### Setting the mean nearest-neighbour distance of SnPbB12 (P4/mmm) through control of pressure

For SnPbB12 (P4/mmm), the pressure is sought at which the mean nearest-neighbour distance comes to 1.8639 Å, with a tolerance of 0.0050 Å. Each run uses PBE as implemented in VASP 6.6.1. The available runs are restricted to the settings 0, 3, 6 and 12 GPa.

A first calculation at 0 GPa gives 1.9055 Å. As the current value is too high and pressure usually brings the atoms closer together, the search moves to 6 GPa. The result there is 1.8773 Å. The last step moved in the right direction but not far enough. The next run, at 12 GPa, goes further and gives 1.8531 Å. The results for 6 GPa and 12 GPa enclose the target of 1.8639 Å, but both miss it by more than the tolerance, and no other setting lies between them. The best available result is 1.8531 Å, for 12 GPa. A linear estimate puts the target at about 9.3 GPa.